Goal: find the strain along [100] under uniaxial stress at which the minimum direct gap of SiO2 (rutile) reaches 8.000 eV, within 0.010 eV. We run B3LYP calculations in VASP. We take structures that were relaxed beforehand with PBEsol, not with the method of these calculations. The only settings we can calculate are -1, 0, +1 and +2 %.

We start at −1 % and get 8.023 eV.

The value from the first run, at an end of the range, is too high. The search therefore continues on the remaining side with 0 %, and the result is 7.960 eV. Neither −1 % nor 0 % gives a result within the tolerance of the target value, although 8.000 eV lies between them and the two settings are neighbours. −1 % is closer, at 8.023 eV. Drawing a straight line between the two results, the target falls at about −0.6 %.